To find at which pressure the minimum direct gap of Rb2SeI3Cl3 (R3m) comes to 1.15 eV, within 0.03 eV, we ran calculations with PBE+D3(BJ) in GPAW 26.7.0. Structural relaxation was done in advance with PBEsol, and these calculations start from the relaxed structures. Calculations can be run only at the following settings: 0, 2, 4 and 6 GPa.

Starting at 0 GPa, the calculation gives 1.46 eV.

The starting setting sat at the edge of what is available, and the value it produced is too high. That leaves only settings on one side. Running 2 GPa next gives 1.17 eV. The value falls within the tolerance of the target, which completes the search in two runs.